At which share of Ti replaced by Sc does the Debye temperature of Ti (hcp) come to 379.93 K, within 1.00 K? We settle this by calculations with PBEsol in VASP. Calculations are available only at the following settings: 0, 50, 87.5 and 100 %.

At 50 %, the first run gives 385.20 K. Being above the target, this result calls for a second run to find the trend. At 87.5 % we obtain 384.76 K. Since the last step helped but fell short, we take a further step to 100 %, which gives 380.33 K. The result lies within the tolerance of the target value, so no further runs are needed.